Problem: which of 11 crystals of space group I-4m2 has an elastic constant C12 of 115.32 GPa, within 6.00 GPa? I calculate the elastic constant C12 with PBEsol in the unnamed plane-wave code, one candidate at a time. From earlier calculations, the candidates have the following volumes per atom.

```
candidate	volume per atom (Å³)
TiWC	12.63
Ga3In2Sb5	30.91
NbVC	12.63
AlCuPt2	13.86
Mg2Zn2HgSe5	25.07
ZrTi2WC4	10.61
CaCoNiGe2	15.87
ZrHfTi2N4	10.55
ZnHg4S5	24.01
WMoC	12.13
Ga3In2N5	12.91
```

Among crystals of space group I-4m2, a larger volume per atom has mostly gone with a lower elastic constant C12 in earlier results, and this guides my choice.

First I calculate CaCoNiGe2: 46.75 GPa. The value is too low, so the next candidate is ZrTi2WC4, with a smaller volume per atom of 10.61 Å³. It yields 120.89 GPa. This crystal meets the requirement, and the search ends.